The aim is the pressure at which CuI (zinc blende) has a band gap of 1.82 eV, to within 0.02 eV. Calculations use G0W0@PBE in ABINIT. Geometries come from a prior relaxation with PBE. Only the settings 0, 2, 4 and 8 GPa are available for calculation, and no values in between can be run.

At 0 GPa, the first calculation gives 1.72 eV. The search began at the limit of the available settings, and the result there was too low. With only one direction left open, the next run took 2 GPa and returned 1.83 eV. This is within the tolerance. The search is complete after two runs.